### Locating a desired value of effective electron mass among crystals that contain titanium

Which of 12 crystals that contain titanium comes to an effective electron mass of 0.41 mₑ, within 0.07 mₑ, was determined through successive LAK calculations in VASP, one candidate per run. Before the calculations, the structures were relaxed with PBE. Values of the minimum direct gap from earlier calculations are available for all candidates and are given in the table.

```
candidate,structure,minimum direct gap (eV)
Mg2TiGeO6,R3,3.89
Ba2SrTi3O9,Cmmm,2.52
Zr2TiPb3O9,Amm2,3.48
KScTi2O6,Amm2,3.76
TiSnPb2O6,R3m,3.23
ZrTi2GeO8,Imm2,2.12
TiTaAlO6,P4_2nm,2.59
KLaTi2O6,Amm2,3.15
Sr3Ti2SnO9,P4/mmm,2.81
Ca3Ti2SnO9,Amm2,3.57
Sr2TiPbO6,I4/m,2.09
Ba3Ti2SnO9,Amm2,2.99
```

In earlier results for crystals that contain titanium, the minimum direct gap and the effective electron mass mostly rise together, and this relation guided which candidate came next.

Starting with KLaTi2O6, the calculation gives an effective electron mass of 1.03 mₑ. The result lies above the target, and the search moves to a smaller minimum direct gap. For Sr3Ti2SnO9 (2.81 eV) the calculation yields 0.72 mₑ. Drawing a straight line through the last two points suggests a minimum direct gap of roughly 2.47 eV, and Ba2SrTi3O9, at 2.52 eV, is the closest candidate left. Its value is 0.67 mₑ. The value being too high, the search turns to ZrTi2GeO8, which has a smaller minimum direct gap (2.12 eV). Its calculated value is 1.04 mₑ. For ZrTi2GeO8, the value went in the opposite direction to that expected, so the minimum direct gap alone does not determine the outcome. Since the value exceeds the target, the next candidate is Sr2TiPbO6, whose minimum direct gap is smaller at 2.09 eV. Its result is 0.39 mₑ. Its result meets the target of 0.41 mₑ within the tolerance, which identifies it as the crystal sought.